### Screening of crystals that contain iron for a target net spin moment per atom

Target: a net spin moment per atom of 1.6 μB, within 0.1 μB. Candidates: 12 crystals that contain iron. Method: OFR2 in VASP, one candidate per run.

Values of volume per atom for each candidate, from earlier calculations, are listed below.

| candidate | structure | volume per atom (Å³) |
|---|---|---|
| FePd3 | P4/mmm | 14.061 |
| FeSb | P6/mmm | 17.985 |
| FePt3 | P4/mmm | 14.406 |
| Fe2Ni2Pd5Si | P4/mmm | 13.123 |
| Ba2Al3FeO8 | P3 | 15.042 |
| Fe3Sn | Cu3Au type | 13.355 |
| Fe3Pt | Cu3Au type | 12.609 |
| MnFe3 | Fm-3m | 10.817 |
| FeCo | CsCl type | 11.045 |
| FeSn | P6/mmm | 17.468 |
| InFe | P6/mmm | 17.736 |
| MnFe2Co | P4/mmm | 10.972 |

The selection uses a trend from earlier results for crystals that contain iron: where the volume per atom is larger, the net spin moment per atom is mostly smaller.

First run: FeCo, with a net spin moment per atom of 2.3 μB.

Since the value is above the target, Fe2Ni2Pd5Si is chosen next for its larger volume per atom of 13.123 Å³. It yields 0.9 μB.

A linear estimate from the last two results gives a volume per atom of roughly 12.084 Å³. The closest remaining candidate is Fe3Pt (12.609 Å³), with a result of 2.2 μB.

The search ends without a match. Based on the results so far and the selection rule, the wanted crystal should have a volume per atom between 12.609 Å³ and 13.123 Å³, but none of the remaining candidates falls in that range. The closest result was that of Fe3Pt, at 2.2 μB.